The aim was to find the strain along [001] under uniaxial stress at which Ba2AgSi3 (Fddd) has a uniaxial stress of 0.808 GPa, to within 0.200 GPa, using PBE calculations in VASP. The available runs are restricted to -2.4, -1.2, +1.2 and +2.4 %, and intermediate settings were not computed.

A first calculation at -2.4 % yields -1.761 GPa. Given that more stretching needs more tensile stress, a value that is too low points toward -1.2 %, and the run there gave -0.884 GPa. A linear estimate from the last two runs points to about +1.1 %. We used +1.2 %, as near to this as possible, and found 0.884 GPa. This is within the tolerance, which ends the search after three runs.